# Which of the crystals that contain titanium has the wanted density of states near the Fermi level?

Here the question was which of 12 crystals that contain titanium reaches a density of states near the Fermi level of 0.30 states/eV per atom, to within 0.02 states/eV per atom. The candidates were done one after another with PBE in ABINIT 10.8.3. For the crystal structures, a relaxation with another method, PBEsol, was done first.

Before starting, we already had the mean atomic mass for all candidates, given in the following table.

| candidate | structure | mean atomic mass (u) |
|---|---|---|
| Ti2AlCo2Ir | Amm2 | 72.1 |
| HfTi3Si4 | Pmmm | 54.3 |
| HfTiCN | R3m | 63.1 |
| TiTaSi4 | Amm2 | 56.9 |
| ZrTi3Si4 | Pm | 43.4 |
| TiTaSi2 | Pmmm | 71.2 |
| TiRuCN | P3m1 | 43.7 |
| TiTaSiGe | Pmm2 | 82.4 |
| TiNb | Pmm2 | 70.4 |
| TiWB3 | Cmcm | 52.8 |
| Ti2AlSn | P6_3/mmc | 60.4 |
| Ti3Pd5 | P4/mmm | 84.5 |

For crystals that contain titanium, earlier results suggest a trend: the mean atomic mass and the density of states near the Fermi level tend to rise together, so those with a higher mean atomic mass mostly have a higher density of states near the Fermi level. This guides which one to pick.

The search begins with TiNb. Its density of states near the Fermi level is 1.37 states/eV per atom.

The value is too high. Going to a lower mean atomic mass leads to ZrTi3Si4 at 43.4 u, which gives 0.30 states/eV per atom.

This crystal is the answer, since its result is within the tolerance of the target.